At which pressure does the volume per atom of MgTiO3 (R-3c) reach 10.20 Å³, within 0.03 Å³? This is answered here by calculations with rigid-ion Morse in LAMMPS. For reference, the available settings are 0, 3, 6 and 12 GPa, and no others.

A first run is made at 0 GPa. The result is 10.34 Å³.
The value so far is too high. Since pressure lowers the volume per atom, the next run moves to 3 GPa, which gives 10.19 Å³.
This lies within the tolerance, so the search ends after two runs.
Between the runs made, 10.20 Å³ is reached at about 2.80 GPa, according to an interpolation.